Among 16 crystals of space group C2/m that contain nitrogen, we seek one with a density of 10.34 g/cm³ within 0.30 g/cm³. The density is calculated for one candidate at a time with MACE-MPA-0 in MACE.

The following table gives the known mean atomic mass for all candidates.

```json
[
  {"candidate": "TiNbN2", "mean atomic mass (u)": 42.2},
  {"candidate": "Li2TaBiN4", "mean atomic mass (u)": 57.5},
  {"candidate": "AlGa4N5", "mean atomic mass (u)": 37.6},
  {"candidate": "Ta2Nb3N5", "mean atomic mass (u)": 71.1},
  {"candidate": "HfTi2Nb3N6", "mean atomic mass (u)": 53.1},
  {"candidate": "Ti2Ta4N3", "mean atomic mass (u)": 95.7},
  {"candidate": "ZrTiN2", "mean atomic mass (u)": 41.8},
  {"candidate": "Mg2ZnC3N6", "mean atomic mass (u)": 19.5},
  {"candidate": "Hf5C2N3", "mean atomic mass (u)": 95.8},
  {"candidate": "Sc3Al2InN6", "mean atomic mass (u)": 32.3},
  {"candidate": "YScN2", "mean atomic mass (u)": 40.5},
  {"candidate": "Hf2CrN3", "mean atomic mass (u)": 75.2},
  {"candidate": "Ge2N2O", "mean atomic mass (u)": 37.9},
  {"candidate": "ScGa2In3N6", "mean atomic mass (u)": 51.1},
  {"candidate": "Zr2Hf4C3N3", "mean atomic mass (u)": 81.2},
  {"candidate": "Y2C3N6", "mean atomic mass (u)": 27.1}
]
```

Among crystals of space group C2/m that contain nitrogen, previous calculations indicate that a higher mean atomic mass generally accompanies a higher density, and the selection is made accordingly.

1. For the first candidate, Li2TaBiN4, the calculation yields 8.00 g/cm³.
2. The value lies below the target. The next candidate, Hf2CrN3, has a higher mean atomic mass of 75.2 u and gives 11.68 g/cm³.
3. The linear estimate based on the preceding two results gives a mean atomic mass of roughly 68.8 u. We therefore calculate Ta2Nb3N5 (71.1 u), the closest remaining candidate, and obtain 10.48 g/cm³.

This crystal is therefore the one sought, and the search ends after three runs.